# Strain along the line at right angles to a shortest lattice vector under uniaxial stress needed for a chosen mean nearest-neighbour distance in TiSeS (single layer)

We look for the strain along the line at right angles to a shortest lattice vector under uniaxial stress at which TiSeS (single layer) has a mean nearest-neighbour distance of 2.4358 Å, within 0.0008 Å. The runs use PBEsol in Quantum ESPRESSO. We can only run the calculations at -2.4, -1.2, 0, +1.2 and +2.4 %.

We start at −2.4 %. The result is 2.4266 Å. The current value is too low, and stretching a crystal usually moves its atoms apart. We therefore try 0 % and get 2.4333 Å. A linear estimate from the last two runs points to about +0.9 %. We run the nearest setting, +1.2 %, and get 2.4372 Å. Between 0 % and +1.2 % there is no further setting to try. Their results enclose the target of 2.4358 Å, yet neither meets the tolerance. The best is +1.2 %, at 2.4372 Å. A linear estimate puts the target at about +0.8 %.

Here are all the runs, in the order they were carried out.

```
strain (%)	mean nearest-neighbour distance (Å)
-2.4	2.4266
0	2.4333
1.2	2.4372
```